## The volume per atom of Mg2Cd2Te3Se (Cm) as a function of strain along [001] under uniaxial stress

The aim was to find the strain along [001] under uniaxial stress at which Mg2Cd2Te3Se (Cm) has a volume per atom of 31.928 Å³, to within 0.020 Å³, using PBEsol calculations in GPAW 26.7.0. Calculations are available only at -1.6, -0.8, 0, +0.8 and +1.6 %, so the answer is limited to these settings.

At 0 %, the starting point, the result is 31.844 Å³. It is known that stretching a crystal usually gives it more volume. As the value so far is too low, the search turned to +0.8 %, where the result was 31.924 Å³. This lies within the tolerance around the target of 31.928 Å³, so the search ends after two runs.